Si2GeSn (Pmm2): adjusting biaxial strain in the (001) plane to reach a set volume per atom

The volume per atom of Si2GeSn (Pmm2) should come to 23.987 Å³, within 0.040 Å³. The biaxial strain in the (001) plane that achieves this is sought with SevenNet-l3i5 in SevenNet 0.13.0. The available settings are -2.4, -1.6, -0.8 and 0 %, and nothing in between can be run.

Starting at 0 % yields 24.468 Å³.

The value so far is too high. Since stretching a crystal usually gives it more volume, the next setting is -0.8 %. It gives 24.284 Å³.

By a linear estimate, the target lies near -2.09 %. The next run uses the nearest setting, -2.4 %, and returns 23.917 Å³.

The target lies between the results at -2.4 % and -0.8 %. So -1.6 %, between them, comes next. It gives 24.100 Å³.

The search ends without a match. Between the neighbouring settings -2.4 % and -1.6 % the target of 23.987 Å³ is crossed, yet both results miss the tolerance. -2.4 % comes closest, at 23.917 Å³. Linear interpolation puts the target near -2.09 %.

The table gives every run, in order of execution.

| strain (%) | volume per atom (Å³) |
|---|---|
| 0 | 24.468 |
| -0.8 | 24.284 |
| -2.4 | 23.917 |
| -1.6 | 24.100 |